**A search over the number of layers for a wanted minimum direct gap of SnSe2 (CdI2 type)**

Target: a minimum direct gap of 1.529 eV for SnSe2 (CdI2 type), within 0.010 eV, reached by adjusting the number of layers. Method: HSE06@PBE, in GPAW. All calculations start from structures that were relaxed earlier with PBE+D3(BJ). We can perform runs at 1, 2, 3 and 5 layers, but at no other settings.

We begin at 5 layers, which yields 1.413 eV.

At the outer end of the range, the first run fell short of the target. This leaves one direction open, and the protocol continues with 3 layers. The value obtained there is 1.505 eV.

The change was in the right sense but too small. A run further along, at 2 layers, returns 1.531 eV.

This value satisfies the tolerance, so the protocol stops at this point.